Tuning the volume per atom of Mg2ZnO3 (Immm) by biaxial strain in the (010) plane

We want to find the biaxial strain in the (010) plane at which Mg2ZnO3 (Immm) has a volume per atom of 9.272 Å³, within 0.010 Å³. The runs are done with rigid-ion Morse, using LAMMPS. We should keep in mind that runs can only be made at the following settings: -2.4, -1.6, -0.8 and 0 %.

We begin at -2.4 % and obtain 9.097 Å³. The value so far is too low. Since stretching a crystal usually gives it more volume, the next setting should lie on the side this indicates, and so we take -1.6 %, which gives 9.184 Å³. The straight line through the two most recent results crosses the target close to -0.79 %. So we run at -0.8 %, the nearest setting, and get 9.274 Å³. With this the target of 9.272 Å³ is reached within the tolerance, and the search ends after three runs.

In order of execution, the runs discussed so far are summarised below.

| strain (%) | volume per atom (Å³) |
|---|---|
| -2.4 | 9.097 |
| -1.6 | 9.184 |
| -0.8 | 9.274 |